This section finds the biaxial strain in the (001) plane at which the minimum direct gap of CaCO3 (Pnma) comes to 5.45 eV, within 0.01 eV, using calculations with r2SCAN in VASP. Calculations are available only at 0, +0.8, +1.6 and +2.4 %.

The search begins at +1.6 %, which gives 5.51 eV. The value is too high, and a single run does not tell which direction to take, so a second run follows at 0 %, giving 5.45 eV. This meets the target: at 0 % the value is 5.45 eV, close enough to 5.45 eV. The search took two runs.